### Searching among crystals of space group Imm2 for a chosen density of states near the Fermi level

Suppose we need a crystal with a density of states near the Fermi level of 0.33 states/eV per atom, within 0.01 states/eV per atom, and we have 9 crystals of space group Imm2 to choose from. The density of states near the Fermi level is calculated with LDA in FLEUR, one candidate at a time. The geometry of each crystal was taken from a previous relaxation, which used r2SCAN as its method. The following table lists the candidates together with their mean atomic mass, which is already known.

| candidate | mean atomic mass (u) |
|---|---|
| Hf2Ta2NbC5 | 87.2 |
| Ta3WN4 | 97.8 |
| ZrNb2CN2 | 52.8 |
| TiW3N2 | 104.6 |
| Ti2Ta2NbC5 | 61.1 |
| ZrHf2CN2 | 81.4 |
| Ti2Mo2CN | 52.3 |
| TiVMoN3 | 39.5 |
| TiMo3N2 | 60.6 |

We can let earlier results guide the search. Among crystals of space group Imm2, those with a higher mean atomic mass have mostly shown a lower density of states near the Fermi level. To get started, we calculate TiVMoN3 and obtain 0.63 states/eV per atom. The result is too high. Following our rule, we turn to ZrHf2CN2, which has a higher mean atomic mass of 81.4 u, and obtain 0.27 states/eV per atom. The result is too low. Following our rule, we turn to Ti2Ta2NbC5, which has a lower mean atomic mass of 61.1 u, and obtain 0.33 states/eV per atom. So this is the crystal we were looking for, with a result close enough to 0.33 states/eV per atom. The search took three runs.